The question is which of 13 crystals of space group P3m1 that contain phosphorus has a minimum optical phonon frequency of 39.72 cm⁻¹, within 2.00 cm⁻¹. The minimum optical phonon frequency is calculated for one candidate at a time with PBE in Quantum ESPRESSO 7.5. Each candidate has a mean nearest-neighbour distance from earlier calculations. These values are collected in the table.

```
candidate  mean nearest-neighbour distance (Å)
Mg2PBr                                   2.587
GaInAsP                                  2.464
ScAlP2                                   2.430
Ga2PN                                    2.089
Al2InP3                                  2.406
Al2InAsP2                                2.450
Al2InP2N                                 2.267
Al3As2P                                  2.431
Al2AsP                                   2.412
In3As2P                                  2.628
ScInPN                                   2.283
Al3AsP2                                  2.398
Al2BP2N                                  1.958
```

For crystals of space group P3m1 that contain phosphorus, the mean nearest-neighbour distance and the minimum optical phonon frequency tend to move in opposite directions. A larger mean nearest-neighbour distance usually means a lower minimum optical phonon frequency. The search uses this pattern.

For ScInPN, the first candidate, the minimum optical phonon frequency is 92.29 cm⁻¹. The target is lower. Hence In3As2P is tried, whose mean nearest-neighbour distance is larger at 2.628 Å. Its value is 39.50 cm⁻¹. With this result the search is complete after two runs. This crystal is the answer.